## Finding a crystal with a given minimum direct gap among crystals that contain arsenic

This example searches among 13 crystals that contain arsenic. The goal is a minimum direct gap of 0.51 eV, within 0.08 eV. Each run calculates one candidate with HSEsol in VASP. The structures used here come from an earlier relaxation with r2SCAN. The mean atomic mass is known in advance for each crystal. Here are the values.

```
candidate           mean atomic mass (u)
KSnAs (P6_3mc)                      77.6
GaIn5SbAs5 (P3m1)                   95.0
NaBeAs (P6_3/mmc)                   35.6
In5As3P2 (Imm2)                     86.1
Ga2InSb2As (I-4m2)                  95.5
CoAsS (Pca2_1)                      55.3
GaIn2AsP2 (Cc)                      72.7
GaIn2SbAs2 (Imm2)                   95.2
LuZnCuAs2 (P3m1)                    90.7
Al6AsP5 (Cm)                        32.6
GaIn5As5P (P3m1)                    87.5
Mg6Sb3As (R-3m)                     58.6
AlIn2As3 (I-4m2)                    80.2
```

To choose, we look at earlier results for crystals that contain arsenic. There, a smaller minimum direct gap mostly goes with a higher mean atomic mass.

The first candidate is Al6AsP5. Its minimum direct gap comes out as 2.50 eV.

This is too high. So we pick a crystal with a higher mean atomic mass: GaIn5SbAs5, with 95.0 u. It gives 0.20 eV.

By a linear estimate, the target needs a mean atomic mass of about 86.6 u. The nearest crystal left is In5As3P2, with 86.1 u. Its value is 0.62 eV.

Fit a straight line to the last two results. The target then lies at a mean atomic mass of roughly 88.4 u. So we take GaIn5As5P, whose mean atomic mass is 87.5 u. It gives 0.25 eV.

The results so far and the search rule place the wanted mean atomic mass between 86.1 u and 87.5 u. None of the untried candidates has a mean atomic mass in that range. The closest result was that of In5As3P2, at 0.62 eV. The search ends here after four runs.